Using PET-OMat-S in UPET, the share of As replaced by Sb was adjusted from run to run to bring the lattice parameter a of AlAs (rock salt) to 5.540 Å, within 0.020 Å. The available settings are limited to 0, 25, 50, 75 and 100 %.

The search begins at 25 %, which yields 5.442 Å.

As the result falls short of the target and one run cannot indicate the way to go, a further calculation is done at 50 %, with a result of 5.550 Å. That lies close enough to 5.540 Å, and the search stops after two runs.